A search was made for the pressure at which the density of HfVCu2O4 (P4/mmm) equals 8.58 g/cm³ to within 0.03 g/cm³, using SevenNet-l3i5 as implemented in SevenNet. Only the settings 0, 4, 8 and 16 GPa can be examined, as the runs are restricted to these values.

The value obtained at 0 GPa, the starting point, is 8.27 g/cm³. It is known that pressure raises the density. As the result so far was too low, the search continued with 4 GPa, yielding 8.43 g/cm³.

The straight line connecting the two latest results crosses the target at about 7.8 GPa, and the nearest available choice, 8 GPa, gives 8.58 g/cm³. This lies within the tolerance, and the search ended there.